Using PBEsol in VASP, we calculate the elastic constant C33 of 15 crystals that contain gallium one at a time until we find one at 221.73 GPa, within 10.00 GPa. Previous calculations supply the mean nearest-neighbour distance of each candidate. They are summarised in the following table.

| candidate | structure | mean nearest-neighbour distance (Å) |
|---|---|---|
| LiGaS2 | R-3m | 2.49 |
| Lu2GaInO6 | R3 | 2.06 |
| Al2GaIn3N6 | P3m1 | 1.98 |
| Ga2Mo3 | P4/mbm | 2.52 |
| AlGaIn2Sb4 | P3m1 | 2.71 |
| Ga2InN3 | I-4m2 | 1.99 |
| Al2GaIn3Sb6 | P-4m2 | 2.71 |
| GaBAs2 | R3m | 2.17 |
| Al4Ga2As5P | P3m1 | 2.43 |
| GaIn4As5 | R3m | 2.58 |
| Al2Ga3InP6 | P-4m2 | 2.38 |
| AlGaB2N4 | P-42m | 1.70 |
| Ga2CoRu | P4/mmm | 2.51 |
| Rb2GaInSe4 | I-42m | 2.71 |
| GaIn4Sb2P3 | R3m | 2.58 |

For crystals that contain gallium, previous results suggest that the mean nearest-neighbour distance and the elastic constant C33 tend to move in opposite directions: a larger mean nearest-neighbour distance mostly means a lower elastic constant C33. The search makes use of this.

The search begins with LiGaS2, with an elastic constant C33 of 96.26 GPa. Since the value is too low, we picked GaBAs2, which has a smaller mean nearest-neighbour distance of 2.17 Å. The result is 225.57 GPa. This crystal meets the target within the tolerance, so no further candidates were needed after two runs.